Which of 13 tin-doped crystals comes to a substitution energy of 0.610 eV, within 0.100 eV, was determined through successive PET-OMat-S calculations in UPET, one candidate per run. Earlier calculations give the change in volume per atom for each candidate, as shown below.

| candidate | crystal structure | defect | change in volume (%) |
|---|---|---|---|
| CaSi2 | R-3m | Sn-doped, cell of 24 atoms | 3.2 |
| TiSb2 | I4/mcm | Sn-doped, cell of 24 atoms | 0.1 |
| NiS2 | Pa-3 | Sn-doped, cell of 24 atoms | 7.0 |
| Al3In5As4P4 | Cm | Sn-doped, cell of 32 atoms | 0.2 |
| La2TiBiO6 | R3 | Sn-doped, cell of 40 atoms | 1.2 |
| Zn2PN3 | Cmc2_1 | Sn-doped, cell of 36 atoms | 4.2 |
| MnZnS2 | P3m1 | Sn-doped, cell of 36 atoms | 2.0 |
| ScZnInO4 | R3m | Sn-doped, cell of 28 atoms | 0.5 |
| Ti3AlCo4 | Im-3m | Sn-doped, cell of 32 atoms | 1.7 |
| LiTi2InO6 | R3 | Sn-doped, cell of 40 atoms | -1.1 |
| Si2Ge | Cm | Sn-doped, cell of 24 atoms | 2.7 |
| In3SbAs2 | P3m1 | Sn-doped, cell of 24 atoms | -0.1 |
| Al5InN6 | Cm | Sn-doped, cell of 36 atoms | 2.0 |

The choice was guided by earlier results for tin-doped crystals, in which a larger change in volume per atom usually accompanied a higher substitution energy. The first candidate is Sn-doped Al5InN6, whose substitution energy comes out as 3.867 eV. Too high a value calls for a smaller change in volume per atom, so Sn-doped LiTi2InO6, with -1.1 %, follows and gives 0.415 eV. Drawing a straight line through the last two points suggests a change in volume per atom of roughly -0.9 %, and Sn-doped In3SbAs2, at -0.1 %, is the closest candidate left. Its value is 0.646 eV. Its result meets the target of 0.610 eV within the tolerance, which identifies it as the crystal sought.